Pressure of GaN (zinc blende) and the biaxial strain in the plane normal to [001] required for a given value

The pressure of GaN (zinc blende) is to be brought to -0.73 GPa, within 0.30 GPa, by adjusting the biaxial strain in the plane normal to [001]. Each run is a PBEsol calculation in the unnamed code. The settings open to calculation are restricted to -3, -2.5, -2, -1.5, +0.5, +1, +1.5, +2, +2.5 and +3 %.

A first run at +1 % gives -1.66 GPa. It is known that stretching a crystal lowers the pressure in it. With the current value too low, the appropriate next setting is therefore -1.5 %, giving 2.72 GPa. Linear estimation from the last two runs suggests +0.47 %. Taking the nearest available setting, +0.5 %, one obtains -0.84 GPa. The result meets the target within the tolerance, and the search stops here, after three runs.